# Searching crystals that contain chlorine for a wanted maximum zone-centre phonon frequency without LO shift

Among 13 crystals that contain chlorine, we look for one whose maximum zone-centre phonon frequency without LO shift comes to 365 cm⁻¹, with a tolerance of 6 cm⁻¹. We compute the maximum zone-centre phonon frequency without LO shift candidate by candidate, using LDA in CP2K.

Each candidate's volume per atom is known from earlier calculations. The values are as follows.

| candidate | structure | volume per atom (Å³) |
|---|---|---|
| ZnTeCl | Pmma | 25.953 |
| Ca3SbCl3 | Pm-3m | 28.033 |
| Cd2AsCl | P3m1 | 27.817 |
| TiAsCl | P3m1 | 19.502 |
| Cs2GeSnCl6 | P4/mmm | 29.465 |
| Ti2As3P2Cl3 | Cm | 19.755 |
| CuBiNCl | R3m | 16.897 |
| Ca2PCl | P3m1 | 26.965 |
| AlCuBr2Cl2 | Cm | 21.988 |
| K2Ge2Br3Cl3 | P-4m2 | 28.445 |
| KTiPCl | R3m | 20.784 |
| CuAsPCl | P3m1 | 17.685 |
| In3Br2Cl | P-6m2 | 30.835 |

For crystals that contain chlorine, earlier results link a larger volume per atom to a lower maximum zone-centre phonon frequency without LO shift in most cases, and this guides the choice.

1. We begin the search with In3Br2Cl. Its maximum zone-centre phonon frequency without LO shift comes out as 154 cm⁻¹.
2. Since the last value is too low, the next candidate is TiAsCl, with a smaller volume per atom of 19.502 Å³. We obtain 329 cm⁻¹.
3. We fit a straight line to the last two results and obtain a volume per atom of about 17.171 Å³ for the target. The closest remaining candidate, CuBiNCl with 16.897 Å³, gives 370 cm⁻¹.

The result falls within the tolerance, so this is the crystal the search is after.